Our aim is to tune the biaxial strain in the (0001) plane until the density of HfSnS4 (P-3m1) equals 5.15 g/cm³ within 0.01 g/cm³, with every step computed using PBE+D3(BJ) in the unnamed plane-wave code. A run is possible at each of -1.2, 0, +1.2 and +2.4 %, and these are the only settings we can use.

A first calculation at 0 % returns 5.32 g/cm³. The result up to this point is too high. It is known that stretching a crystal usually lowers its density, so the setting has to be shifted accordingly, and with +1.2 % the calculation gives 5.23 g/cm³. The linear estimate based on the two most recent runs is about +2.3 %. Since +2.4 % is the nearest setting available, we calculate there and find 5.15 g/cm³. With this result inside the tolerance, the search stops, having taken three runs in total.

For reference, every run discussed so far is collected in the following table, in the order in which it was carried out.

| strain (%) | density (g/cm³) |
|---|---|
| 0 | 5.32 |
| 1.2 | 5.23 |
| 2.4 | 5.15 |